### Which of the crystals of space group P-43m that contain sulfur reaches a target elastic constant C11

Among 10 crystals of space group P-43m that contain sulfur, we look for an elastic constant C11 of 86.44 GPa within 2.00 GPa, computing each candidate with PBEsol in VASP.

Before the search starts, we list the formation energy of each candidate from earlier calculations.

| candidate | formation energy (eV/atom) |
|---|---|
| Li3CrS4 | -0.8959 |
| K4SnS4 | -0.9609 |
| Zn3CdS4 | -0.7513 |
| Na3CaYS4 | -1.3307 |
| TaAu3S4 | -0.3560 |
| Li3NbS4 | -1.1259 |
| Na3NbS4 | -1.0429 |
| Mg4Se3S | -1.2595 |
| NbAg3S4 | -0.4805 |
| Na2Cd3S4 | -0.7037 |

Among crystals of space group P-43m that contain sulfur, a higher formation energy mostly goes with a higher elastic constant C11, according to earlier results. We use this to pick the next candidate. We start with Na3NbS4. The calculation gives 21.88 GPa. To raise the result, we pick NbAg3S4, whose formation energy is higher at -0.4805 eV/atom. The calculation gives 66.31 GPa. This is too low, so we take a crystal with a higher formation energy next: TaAu3S4, whose formation energy is -0.3560 eV/atom. It gives 85.95 GPa. This crystal is the one the search looks for, and the search ends after three runs.